Among 13 films with (100) faces, one with an ionisation energy of 5.6 eV, within 0.2 eV, is sought. Candidates are calculated one at a time with LDA in CP2K 2026.2. The table below lists the band gap of every candidate, taken from earlier calculations.

| candidate | crystal structure | film | band gap (eV) |
|---|---|---|---|
| SiGe4(100) | C2/m | 5.7 Å, H-capped | 1.69 |
| GaIn2As3(100) | Imm2 | 8.4 Å | 0.94 |
| AlGaInN3(100) | P2_1 | 9.8 Å | 1.40 |
| Sc2AlN3(100) | C2/m | 9.2 Å | 0.62 |
| Al2InSbAs2(100) | Imm2 | 4.2 Å | 1.47 |
| TiSiO4(100) | Cmmm | 6.2 Å | 3.20 |
| AlGa4Sb5(100) | Imm2 | 4.3 Å | 1.04 |
| Sn2SeS(100) | Pmn2_1 | 8.2 Å | 0.85 |
| TiO2(100) | – | 14 Å, O at the surface | 2.10 |
| MgGe3SnO8(100) | – | 10 Å, Sn at the surface | 3.40 |
| SiO2(100) | rutile | 8.5 Å | 4.91 |
| Al3AsP2(100) | Pmn2_1 | 5.9 Å | 0.28 |
| Ca2ZnN2(100) | I4/mmm | 3.6 Å | 0.60 |

For films with (100) faces, earlier results show that a larger band gap mostly goes with a higher ionisation energy, and this guides the choice.

1. The first candidate is Ca2ZnN2(100), with an ionisation energy of 2.0 eV.
2. The result is too low, which points to a larger band gap. The next candidate is therefore TiSiO4(100), with a band gap of 3.20 eV, and it gives 8.1 eV.
3. The last two results, joined by a straight line, point to a band gap of about 2.13 eV. Of the remaining crystals, TiO2(100), with 2.10 eV, is closest and gives 7.8 eV.
4. Since the result is too high, Sc2AlN3(100) is taken next, with its smaller band gap of 0.62 eV. It gives 4.3 eV.
5. A straight line through the last two results puts the target at a band gap of about 1.17 eV. Of the crystals left, AlGa4Sb5(100) comes nearest, at 1.04 eV, and gives 5.0 eV.
6. A linear estimate from the last two results places the target near a band gap of 1.40 eV. The closest remaining candidate is AlGaInN3(100) (1.40 eV), which gives 5.7 eV.

At 5.7 eV, AlGaInN3(100) meets the target, after six runs in all.